Aim: among 10 crystals of three elements, find one with a minimum direct gap of 3.6 eV, within 0.1 eV. Candidates are calculated one by one with LAK in VASP. Before these calculations, each structure was relaxed using PBEsol. Each candidate's mean atomic mass is known beforehand. The values are as follows.

```
candidate          mean atomic mass (u)
HfTi3O8 (Pm)                      37.51
Ga5As4P (R3m)                     67.93
Sr2TeO5 (C2/c)                    47.85
HfTiO4 (Pmmn)                     48.39
MgGeO3 (Pnma)                     28.99
NaBeAs (P6_3/mmc)                 35.64
MgGeN2 (Pna2_1)                   31.24
Mg2Zn3O5 (R3m)                    32.47
AlGa2N3 (C2/c)                    34.74
SiGeSn (C2/m)                     73.14
```

In earlier results for crystals of three elements, the minimum direct gap was mostly smaller where the mean atomic mass was higher. This rule, limited to crystals of three elements, informs the selection. Starting with HfTiO4, the result is 2.9 eV. That is too low, so next comes a crystal with a lower mean atomic mass: HfTi3O8, at 37.51 u. It gives 3.8 eV. Since the value is too high, Sr2TeO5 is chosen for its higher mean atomic mass of 47.85 u. Its result is 3.5 eV. Target met: Sr2TeO5 gives 3.5 eV. The search took three runs.